The task is to find, among 8 crystals of space group Immm that contain nitrogen, a crystal with a Young's modulus of 235.92 GPa to within 3.00 GPa. Each candidate is calculated in turn with SevenNet-0+D3(BJ) in SevenNet 0.13.0.

Values of the mean nearest-neighbour distance from earlier calculations are available for all candidates and appear in the table that follows.

```json
[
  {"candidate": "Y2InN3", "mean nearest-neighbour distance (Å)": 2.398},
  {"candidate": "Sc6AlN7", "mean nearest-neighbour distance (Å)": 2.175},
  {"candidate": "Al2InN3", "mean nearest-neighbour distance (Å)": 2.031},
  {"candidate": "Sc6GaN7", "mean nearest-neighbour distance (Å)": 2.196},
  {"candidate": "YSc6N7", "mean nearest-neighbour distance (Å)": 2.229},
  {"candidate": "Sc4InN5", "mean nearest-neighbour distance (Å)": 2.229},
  {"candidate": "Lu2InN3", "mean nearest-neighbour distance (Å)": 2.341},
  {"candidate": "Sc2InN3", "mean nearest-neighbour distance (Å)": 2.244}
]
```

Previous results for crystals of space group Immm that contain nitrogen suggest that their Young's modulus mostly falls as the mean nearest-neighbour distance rises, being lower where the mean nearest-neighbour distance is larger. This relation guided which candidates were tried.

The first candidate is Sc6GaN7, whose Young's modulus comes out as 301.30 GPa. The value exceeds the target, so the next candidate has a larger mean nearest-neighbour distance. This is Y2InN3, with 2.398 Å, and it gives 194.49 GPa. A linear estimate from the last two results places the target near a mean nearest-neighbour distance of 2.320 Å, so we take Lu2InN3, the closest remaining candidate at 2.341 Å, which yields 214.83 GPa. A straight line through the last two results puts the target at a mean nearest-neighbour distance of about 2.282 Å. Of the remaining candidates, Sc2InN3 comes closest (2.244 Å), and it gives 255.61 GPa. After four runs, no untried candidate remains with a mean nearest-neighbour distance between 2.244 Å and 2.341 Å, which is the interval where the results and the guiding rule place the wanted crystal. Of the crystals computed, Sc2InN3 came closest, with 255.61 GPa.